Finding the pressure at which SrCa5Li3Pt3 (Cm) reached the lattice parameter a we wanted

We used the unnamed code with PBEsol to work out which pressure gave SrCa5Li3Pt3 (Cm) a lattice parameter a of 7.296 Å, allowing 0.009 Å either way. Only the settings 0, 0.5, 1 and 2 GPa are admissible for the calculations.

We started at 1 GPa and got 7.321 Å. At this point the value was too high. We knew that pressure usually shortens the lattice parameters, so we moved to 2 GPa, which gave 7.278 Å. No available setting gave a result within the tolerance of the target. The two neighbours 1 GPa and 2 GPa straddled 7.296 Å, and 2 GPa was the closer of them, with 7.278 Å. A straight line through both results crossed the target near 1.58 GPa.